Which of the crystals of three elements has the wanted formation energy

Target: a formation energy of -2.49 eV/atom, give or take 0.10 eV/atom. Candidates: 9 crystals of three elements. Method: PBE in Quantum ESPRESSO 7.5, one crystal per run.

Earlier calculations give the volume per atom for each candidate, as follows.

```
candidate	structure	volume per atom (Å³)
Al3InO6	R-3	9.8
NbPO5	P4/nmm	12.6
CuRhO2	R-3m	10.5
Si4Ge3C	P3m1	18.9
TiAlN2	P-4m2	11.5
Co2NiRu	Pmm2	11.7
Li2CO3	P6_3/mcm	8.4
Ta2AsP	Imm2	16.7
ZnGeP2	I-42d	20.5
```

Earlier results on crystals of three elements link the two properties. Where the volume per atom is larger, the formation energy is mostly higher as well, and this guides which candidate to try.

1. First candidate: TiAlN2. Its formation energy comes out at -1.19 eV/atom.
2. Since that is too high, we pick a crystal with a smaller volume per atom, namely Al3InO6 at 9.8 Å³. It gives -2.54 eV/atom.

This crystal meets the condition, and the search ends here.